Matching the lattice parameter c of Sr2HfTiO6 (P4/mmm) to a target through the pressure

We searched for the pressure that brings the lattice parameter c of Sr2HfTiO6 (P4/mmm) to 7.9444 Å within 0.0080 Å, using PBE in VASP 6.6.1. Runs are available only at 0, 3, 6 and 9 GPa.

First result: 8.0490 Å, at 0 GPa. 3 GPa is run next, because the value is too high and pressure usually shortens the lattice parameters. It gives 8.0025 Å. A straight line through the last two runs reaches the target near 6.7 GPa. The nearest available setting, 6 GPa, gives 7.9596 Å. Still short of the target after the last step, we go further to 9 GPa, which yields 7.9195 Å. The search ends without a match. The target, 7.9444 Å, lies between the results for the neighbouring settings 6 GPa and 9 GPa, yet both miss it by more than the tolerance. 6 GPa comes closest, at 7.9596 Å. Linear interpolation puts the target near 7.1 GPa.

All runs, in the order made:

| pressure (GPa) | c (Å) |
|---|---|
| 0 | 8.0490 |
| 3 | 8.0025 |
| 6 | 7.9596 |
| 9 | 7.9195 |